Solution: tuning the band gap of GeSe (single layer) through the biaxial strain in its plane

I search for the biaxial strain in its plane at which the band gap of GeSe (single layer) comes to 1.13 eV, accepting a deviation of 0.01 eV. Each run is an MS2 calculation in GPAW 26.7.0. I did not relax the structures again, as this had been done beforehand with PBEsol. I can only carry out calculations at 0, +0.75, +1.5 and +3 % and at no other setting.

At 0 % I obtain 0.99 eV. Starting from the extreme setting gave a value that is too low, so I move inward to +0.75 %. The result is 1.06 eV. I draw a straight line through the last two results. It meets the target near +1.50 %, so I run at +1.5 %, the closest setting, and get 1.13 eV. This is within the tolerance, so the search ends here after three runs.